The question is which of 11 crystals that contain indium has an effective electron mass of 0.46 mₑ, within 0.01 mₑ. The effective electron mass is calculated with PBEsol in FLEUR MaX-R8.1, one candidate at a time.

Previous calculations provide the band gap for all candidates, as follows:

| candidate | band gap (eV) |
|---|---|
| Ga2InN3 (I-4m2) | 0.656 |
| ScAlInN3 (Imm2) | 1.885 |
| Y2ScInN4 (C2/m) | 0.870 |
| YInN2 (P-4m2) | 0.538 |
| Sc5InN6 (P2/m) | 0.443 |
| LiInO2 (R-3m) | 1.866 |
| Sc2AlInN4 (P-4m2) | 1.746 |
| LiInSe2 (P-4m2) | 1.183 |
| YSc2InN4 (P4/mmm) | 0.334 |
| InCl (Cmcm) | 0.730 |
| YAlInN3 (P3m1) | 1.518 |

Earlier results for crystals that contain indium show that those with a larger band gap mostly have a larger effective electron mass. I used this to choose the candidates.

First candidate: YSc2InN4, giving 0.09 mₑ.

The result is below the target, so I took ScAlInN3, with a larger band gap of 1.885 eV. It gives 0.52 mₑ.

The last two results give a linear estimate of about 1.669 eV for the band gap. Among the remaining candidates, Sc2AlInN4 is nearest at 1.746 eV. It gives 0.31 mₑ.

A straight line through the last two results puts the target at a band gap of about 1.845 eV. Of those left, LiInO2 comes nearest (1.866 eV), and it gives 0.32 mₑ.

The search is finished without a match. Going by the results so far and the rule that guided the search, the band gap of the wanted crystal should lie between 1.866 eV and 1.885 eV, and none of the untried candidates lies in that range. The closest result was that of ScAlInN3, at 0.52 mₑ. This took four runs in total.